Which of 12 crystals that contain niobium has a density of 8.5 g/cm³, within 0.2 g/cm³? We calculate density for one candidate at a time, at the revTPSS level with VASP 6.6.1. Known values of mean atomic mass for all candidates are given in the following table.

\begin{tabular}{lrr}
\hline
candidate & structure & mean atomic mass (u) \\
\hline
NbN & rock salt & 53.46 \\
Na3NbS4 & I-43m & 36.26 \\
TaNb7C8 & Fmm2 & 57.96 \\
NbVC2 & P4/mmm & 41.97 \\
TaNbN2 & P-6m2 & 75.47 \\
NbMo2 & I4/mmm & 94.94 \\
TiTaNbAl9 & Fmm2 & 47.05 \\
NbN & NiAs type & 53.46 \\
NbAlO4 & P-4m2 & 30.65 \\
NbCoSb & half-Heusler & 91.20 \\
K2TaNbO6 & P4mm & 44.80 \\
Nb3Co3Ru5Mo & Pmm2 & 88.07 \\
\hline
\end{tabular}

Within crystals that contain niobium, previous results link a higher mean atomic mass mostly to a higher density. The next candidate is chosen with this in mind. The calculation for NbMo2 comes first and returns 9.7 g/cm³. Since the value is too high, Nb3Co3Ru5Mo is tried next, having a lower mean atomic mass of 88.07 u. It yields 10.6 g/cm³. This departure for Nb3Co3Ru5Mo shows that mean atomic mass does not fully determine the outcome. We continue with the remaining candidates. Next is TaNbN2, whose mean atomic mass of 75.47 u is lower. Its result is 11.6 g/cm³. For TaNbN2, the value departs from the target despite the guidance from mean atomic mass. Other factors evidently matter, and the search goes on. A lower mean atomic mass is needed, and TiTaNbAl9 (47.05 u) is calculated next, returning 5.0 g/cm³. From a straight line through the two latest points, the target lies near a mean atomic mass of 62.12 u. We calculate TaNb7C8, at 57.96 u, and obtain 8.4 g/cm³. This identifies the crystal sought, which concludes the search.